This entry tracks a search over biaxial strain in the (001) plane for ZrNiSi2 (Pmn2_1). The target is a strain normal to the plane of −0.68 % within 0.10 %, and each run uses LDA in CP2K 2026.2. We can run at -1.6, -0.8, +0.8 and +1.6 %, with nothing in between.

Starting point −0.8 % yields 0.74 %. With the value too high and the fact that a crystal that is stretched in a plane usually gets thinner across it, +1.6 % is the next setting to run. It yields −1.24 %. A straight line through the last two runs reaches the target near +0.92 %. The nearest available setting is +0.8 %, which gives −0.66 %. That is within tolerance, so the search stops here.

All runs described above are listed below in the order they were made.

```
strain (%)  normal strain (%)
−0.8                     0.74
1.6                     −1.24
0.8                     −0.66
```